Screening of crystals of space group C2/m for a specified refractive index

We require a crystal, from 9 crystals of space group C2/m, whose refractive index is 2.06 (tolerance 0.04). Each candidate is calculated in turn with the unnamed plane-wave code at the r2SCAN level.

For each candidate, the band gap from previous calculations is tabulated below.

```
candidate,band gap (eV)
SnO2,1.83
MgSb2O6,2.10
MgP2O6,5.88
Mg2SiGeO6,4.57
Sc2S3,1.44
YIn2Cu3O6,1.37
MgAs2O6,3.27
InAlN2,1.98
Ta2ZnCd3N6,1.43
```

In crystals of space group C2/m, earlier calculations show the refractive index tending to be lower when the band gap is larger. Candidates are chosen with this in mind. The first candidate is MgSb2O6, with a refractive index of 1.93. The value falls short of the target. We therefore moved to SnO2, whose band gap is smaller at 1.83 eV, and obtained 1.94. Next comes Ta2ZnCd3N6, chosen for its smaller band gap of 1.43 eV because the last result was too low, and it yields 3.15. Since the value is too high, the search moves to a larger band gap and takes Sc2S3 (1.44 eV), which yields 2.67. Search closed after four runs. On the results to date and the rule used to guide the search, the required crystal should have a band gap between 1.44 eV and 1.83 eV. None of the candidates not yet tried falls within that range. The nearest result was that of SnO2, at 1.94.